The aim is to find the strain along [1-100] under uniaxial stress at which the density of Ni (hcp) reaches 8.98 g/cm³, within 0.01 g/cm³. This is determined from MEAM calculations in LAMMPS. No runs can be made at settings other than -1.6, -0.8, 0, +0.8 and +1.6 %.

The first run, at 0 %, gives 8.91 g/cm³.

The next run uses -1.6 % and gives 8.98 g/cm³. It was chosen because the value so far is too low and stretching a crystal usually lowers its density. The result lies close enough to the target of 8.98 g/cm³, so no further run is needed.